## Strain along [001] under uniaxial stress as a control on the uniaxial stress of SiO2 (C2/c)

Which strain along [001] under uniaxial stress gives SiO2 (C2/c) a uniaxial stress of -0.19 GPa, within 0.05 GPa, is the question here, and calculations with PBEsol in Quantum ESPRESSO settle it. Only the settings -1.6, -0.8, +0.8 and +1.6 % enter the calculations, so the answer must come from among them.

The search starts at +1.6 %, where the result is 0.53 GPa. The current result is too high, and more stretching needs more tensile stress. The next run therefore uses +0.8 % and yields 0.30 GPa.

The two most recent runs define a straight line that meets the target at about -0.90 %. The run at -0.8 %, the nearest available setting, gives -0.18 GPa. This is within the tolerance of the target value, so the search ends.